# Finding a target elastic constant C44 among crystals of space group Pm-3m that contain nitrogen

Among 9 crystals of space group Pm-3m that contain nitrogen, which one comes to an elastic constant C44 of 114.63 GPa, within 2.00 GPa? To find out, PET-OMat-S calculations are run in UPET 0.3.1, one crystal at a time.

The table below collects the formation energy for every candidate, as found in earlier calculations.

| candidate | formation energy (eV/atom) |
|---|---|
| Ni4N | 0.077 |
| Sc3MoN | -0.545 |
| Ni3NCl3 | 0.057 |
| Mn3GaN | -0.341 |
| CdIr3N | 0.531 |
| Cr4C3N | -0.007 |
| HgIr3N | 0.720 |
| Ti3InN4 | -1.043 |
| ZnIr3N | 0.480 |

In previous results for crystals of space group Pm-3m that contain nitrogen, the elastic constant C44 is mostly lower when the formation energy is higher. That trend guides which candidate to try.

1. First calculated: ZnIr3N, giving 51.31 GPa.
2. The result is too low. We move to a crystal with a lower formation energy, Ti3InN4 (-1.043 eV/atom), which gives 115.06 GPa.

So this crystal meets the target 114.63 GPa, and no further candidates need to be checked.